Finding a crystal with a given maximum zone-centre phonon frequency without LO shift among crystals of three elements

The aim is to find which of 12 crystals of three elements has a maximum zone-centre phonon frequency without LO shift of 674 cm⁻¹, within 20 cm⁻¹. The maximum zone-centre phonon frequency without LO shift is calculated with PET-OMat-S+D3(BJ) in UPET 0.3.1, one candidate at a time. Earlier calculations provide the bulk modulus for every candidate. These values are collected in the following table.

```
candidate         bulk modulus (GPa)
BiSb3S6 (R3m)                  36.16
HfGe5N8 (R-3m)                205.69
NbBiCl8 (C2/m)                 11.61
Si3Ge3N8 (P-6)                202.20
MgGeAs2 (Pna2_1)               56.67
Si3Ge6Sn5 (R3m)                50.78
CsZnAs (P-6m2)                 31.73
Ga7Sb3As4 (R3m)                57.19
NbGaO4 (I-4m2)                169.76
Bi4Se5S (C2/m)                 36.02
Ga3In2N5 (R3m)                148.12
In4B3P7 (Cm)                   90.79
```

In earlier results for crystals of three elements, candidates with a higher bulk modulus have mostly had a higher maximum zone-centre phonon frequency without LO shift. This is used here to narrow the choice.

For Si3Ge3N8, the first candidate, the result is 979 cm⁻¹. Since the last result is too high, Ga3In2N5 is chosen next for its lower bulk modulus of 148.12 GPa. The calculation gives 694 cm⁻¹. The result falls within the tolerance, so this crystal is the one sought, found after two runs.